Task: find the biaxial strain in the (111) plane at which the minimum direct gap of Ga8AsP7 (F-43m) reaches 0.91 eV within 0.02 eV, using PBE calculations in Quantum ESPRESSO 7.5. Runs are possible only at 0, +0.75, +1.5 and +2.25 %.

At 0 %: 1.33 eV. With the extreme setting the value is too high, which leaves settings on one side only. +0.75 % comes next and gives 1.20 eV. Drawing a straight line through the last two results gives roughly +2.42 %. The closest setting, +2.25 %, yields 0.92 eV. The target of 0.91 eV is met within the tolerance, and the search stops here.